**Target density of states near the Fermi level in crystals of two elements**

Which of 8 crystals of two elements has a density of states near the Fermi level within 0.040 states/eV per atom of 0.423 states/eV per atom? Candidates are calculated one by one with r2SCAN+SOC in the unnamed code. The calculations use geometries relaxed earlier with r2SCAN. Known values of mean atomic mass for all candidates are listed here.

| candidate | structure | mean atomic mass (u) |
|---|---|---|
| RuB2 | Pmmn | 40.90 |
| Pt3Rh | Cu3Au type | 172.04 |
| YS | rock salt | 60.48 |
| ScAs | rock salt | 59.94 |
| Ta6Nb | C2/m | 168.37 |
| Pt4B | R-3m | 158.23 |
| Hf3Si2 | P4/mbm | 118.33 |
| PtSi | Pnma | 111.58 |

For crystals of two elements, earlier results link a higher mean atomic mass with a higher density of states near the Fermi level in most cases. Candidates are picked on that basis. The search starts with Pt4B, which gives 0.602 states/eV per atom. Since the value is above the target, a crystal with a lower mean atomic mass is chosen next. This is Hf3Si2 (118.33 u), which gives 0.637 states/eV per atom. The result for Hf3Si2 moved away from the target, against the rule of thumb, so mean atomic mass alone does not decide the outcome. The search continues. Since the value is above the target, a crystal with a lower mean atomic mass is chosen next. This is YS (60.48 u), which gives 0.439 states/eV per atom. This is within the tolerance. The search ends after three runs with this crystal.